For Si5GeN8 (Pm), I searched for the biaxial strain in the (001) plane that sets its mean nearest-neighbour distance to 1.7461 Å, within 0.0010 Å, using PBE in VASP. Only the following settings could be computed: -3.6, -2.4, -1.2 and 0 %.

I started at 0 % and got 1.7495 Å. So far the value was too high. It is well established that stretching a crystal usually moves its atoms apart, so the next setting to try was -2.4 %, and it gave 1.7342 Å. Since -2.4 % and 0 % bracket the target, the next run is at -1.2 %, in between. It gives 1.7425 Å. No available setting meets the target of 1.7461 Å within the tolerance. It sits between the results for -1.2 % and 0 %, which are neighbours, and the nearer one is 0 % at 1.7495 Å. Interpolating linearly between the two puts the target at about -0.6 %.